## Screening crystals of two elements by density

Calculations with r2SCAN+D4 in the unnamed code search 12 crystals of two elements for a density of 6.31 g/cm³, within 0.20 g/cm³, one candidate at a time. The known mean atomic mass of the candidates is collected in the following table.

```
candidate             mean atomic mass (u)
InTe (R3m)                             121
CdSe (zinc blende)                      96
GaN (WC type)                           42
GaP (R-3m)                              50
In2Au (antifluorite)                   142
AlSe (Pnnm)                             53
GaS (P6_3/mmc)                          51
LaSb (rock salt)                       130
HgO2 (Pa-3)                             78
AlN (P6_3/mmc)                          20
InSe (P6_3/mmc)                         97
CuBr (zinc blende)                      72
```

For crystals of two elements, earlier results link a higher mean atomic mass to a higher density in most cases, and the search relies on this link. We begin with GaS and obtain 3.91 g/cm³. That is too low, so the next candidate has a higher mean atomic mass: CdSe, at 96 u. It gives 5.57 g/cm³. The linear estimate from the two latest results points to a mean atomic mass near 116 u. The closest remaining candidate is InTe, at 121 u, which yields 5.54 g/cm³. The calculation for InTe departs from the target instead of approaching it. Other factors besides the mean atomic mass clearly play a part, and the search proceeds. To raise the result, the next candidate is LaSb, whose mean atomic mass of 130 u is higher. It gives 6.18 g/cm³. This crystal fits the target of 6.31 g/cm³, and the search concludes after four runs in total.